Locating the biaxial strain in the (11-20) plane at which AgInTe2 (R3m) reaches a target density

Calculations with PBE in Quantum ESPRESSO 7.5 determine at which biaxial strain in the (11-20) plane the density of AgInTe2 (R3m) comes to 5.65 g/cm³ within 0.01 g/cm³. The available settings are limited to -0.8, 0, +0.8 and +1.6 %.

The search begins at 0 %, which gives 5.61 g/cm³. The current value is too low. Since stretching a crystal usually lowers its density, the next run uses −0.8 % and gives 5.65 g/cm³. The search therefore ends after two runs, since the result falls within the tolerance.